This section asks one question. What strain along [010] under uniaxial stress gives Rb2Pd3Se4 (Fddd) a volume per atom of 26.152 Å³, within 0.005 Å³? Runs with PET-OMat-S+D3(BJ) in UPET 0.3.1 settle it. The calculations can be done at -0.5, 0, +0.5 and +1 % only.

A first run at 0 % gives 26.179 Å³. The current result is too high. Because stretching a crystal usually gives it more volume, the search turned to -0.5 %, which gave 26.151 Å³. This is within the tolerance, and the search ends. Between the runs, the value should equal 26.152 Å³ at about -0.482 %.